Calculations with PET-OMat-S, run in UPET, can tell us at which pressure the mean nearest-neighbour distance of Ti2TaNbCo8 (R3m) comes to 2.456 Å, within a tolerance of 0.001 Å. It helps to keep in mind that the calculations cover just 0, 2.5, 5 and 7.5 GPa, and nothing beyond these settings.

At 0 GPa, the starting point, the result is 2.475 Å. The value so far is too high. Since pressure usually brings the atoms closer together, the next setting to try is 5 GPa, on the side this points to. It gives 2.456 Å. The value now falls within the accepted range around the target, so the search is complete after two runs.